The task is to find the thickness of a film with (110) faces at which AlP (zinc blende) has an electron affinity of 5.05 eV, to within 0.03 eV. The calculations use WC in SIESTA. The crystal structures were relaxed with PBE before these calculations. Only the settings 5.8, 9.7, 13.6 and 17.5 Å are available for runs.

The search begins at 9.7 Å, with a result of 4.59 eV. The result falls short of the target. A second run at 13.6 Å is needed to see the trend, and it yields 4.55 eV. Moving this way made things worse, so we turn to 5.8 Å. This gives 5.06 eV. The value is close enough to the target, so the search ends after three runs.